Finding a target substitution energy among point defects in crystals that contain gallium

This page records a search among 12 point defects in crystals that contain gallium for a substitution energy of 5.5 eV, within 0.2 eV. Each candidate is calculated in turn with SevenNet-0 in SevenNet 0.13.0.

The change in volume per atom of each candidate, known from earlier calculations, is listed in the table below.

```
candidate	crystal structure	defect	change in volume (%)
GaIn2As2P	P3m1	Hg-doped, cell of 24 atoms	1.6
AlGaAsN	R3m	S-doped, cell of 28 atoms	-0.6
Al2GaInN4	P-42m	Pb-doped, cell of 32 atoms	3.0
Al2GaN3	Cm	Si-doped, cell of 36 atoms	-0.7
AlGa2N3	I-4m2	Mg-doped, cell of 30 atoms	1.5
Ga2InP3	P3m1	Si-doped, cell of 24 atoms	-0.6
GaInSb2	P-4m2	Cd-doped, cell of 32 atoms	0.8
AlGa2P3	P3m1	Sn-doped, cell of 24 atoms	1.9
Ga5AsP4	I-4	Sb-doped, cell of 40 atoms	0.8
Sc2Al3GaN6	Amm2	Si-doped, cell of 24 atoms	13.9
Sr2AlGa3Au4	C222	Pd-doped, cell of 30 atoms	-0.5
AlGaIn2N4	P3m1	Cd-doped, cell of 32 atoms	3.3
```

Earlier results for point defects in crystals that contain gallium show that those with a larger change in volume per atom mostly have a higher substitution energy. This was used to guide the choice of candidates.

The first candidate is Si-doped Ga2InP3, for which 0.6 eV is obtained. Since the value is too low, a larger change in volume per atom is looked for. Si-doped Sc2Al3GaN6 (13.9 %) is chosen and gives 5.4 eV. The search is complete at this point. The crystal sought is this one, found after two runs.